The aim is to find the share of Sb replaced by As at which the lattice parameter a of Al5InSb6 (Pm) reaches 7.12 Å, within 0.03 Å. This is determined from PBEsol calculations in VASP. No runs can be made at settings other than 0, 16.7, 66.7, 83.3 and 100 %.

The search begins at 66.7 %, which gives 7.22 Å.

The value is too high. A single run gives no direction, so a second run follows at 16.7 %, giving 7.53 Å.

The last two runs define a straight line that meets the target at about 83 %. Running at the nearest available setting, 83.3 %, gives 7.13 Å.

This run is within the tolerance. No further settings are tried.